**Screening crystals of space group P1 for a target effective hole mass**

Using HSE06 in the unnamed code, we calculate the effective hole mass of 8 crystals of space group P1 one by one until one reaches 0.394 mₑ within 0.006 mₑ.

Each candidate already has a calculated minimum direct gap, shown in the table.

```
candidate     minimum direct gap (eV)
ScAlCu2SeS3                     2.808
Zn2HgS3                         1.923
AlTlCu2SeS3                     1.178
Zn2HgTe3                        0.768
ZnGa2CdCu2S6                    1.643
AlInCu2SeS3                     1.927
AlGaCu2SeS3                     2.380
Zn2HgSe3                        1.224
```

Earlier work on crystals of space group P1 shows the effective hole mass mostly rising together with the minimum direct gap, so candidates with a larger minimum direct gap are expected to have a larger effective hole mass.

The search starts with Zn2HgS3 and yields 0.555 mₑ. Since the value lies above the target, we choose a smaller minimum direct gap and calculate ZnGa2CdCu2S6 (1.643 eV), which gives 0.513 mₑ. From a linear estimate, the target lies at a minimum direct gap of about 0.850 eV. Among the candidates left, Zn2HgTe3 is closest with 0.768 eV, giving 0.321 mₑ. A linear estimate from the last two results suggests a minimum direct gap of about 1.101 eV. Among those left, AlTlCu2SeS3 is closest with 1.178 eV. Its result is 0.394 mₑ. This crystal is the one the search looks for, so it ends here.